The question was at which pressure the maximum zone-centre phonon frequency without LO shift of ReO3 (ReO3 type) would reach 686.78 cm⁻¹, within 7.00 cm⁻¹. Calculations with SevenNet-0 in SevenNet were used to answer it. No settings other than 0, 5, 10, 15 and 20 GPa could be used for the runs.

At 10 GPa, the first calculation yielded 671.31 cm⁻¹.

The value was too low. Since one run alone did not indicate the direction, a second one followed at 15 GPa, giving 707.04 cm⁻¹.

The search ended without success. Between the neighbouring settings 10 GPa and 15 GPa the result crossed the target of 686.78 cm⁻¹, but both values lay outside the tolerance. The nearer of the two was 10 GPa, at 671.31 cm⁻¹, and a straight line between them gave about 12.2 GPa for the target.